**BaZrS3 (Pnma): finding the share of Zr replaced by Hf that gives a chosen lattice parameter b**

The task is to find the share of Zr replaced by Hf that gives BaZrS3 (Pnma) a lattice parameter b of 10.0042 Å, to within 0.0040 Å. The lattice parameter b is calculated with r2SCAN in VASP. Only the settings 0, 25, 50, 75 and 100 % can be computed.

We begin at 75 %. The result is 9.9653 Å. This is too low. One run does not show which way to go, so a second run follows at 100 %. It gives 9.9450 Å.

A linear estimate from the last two runs puts the target near 27 %. We run at 25 %, the closest available setting, and obtain 10.0058 Å. The tolerance is satisfied. The search therefore ends.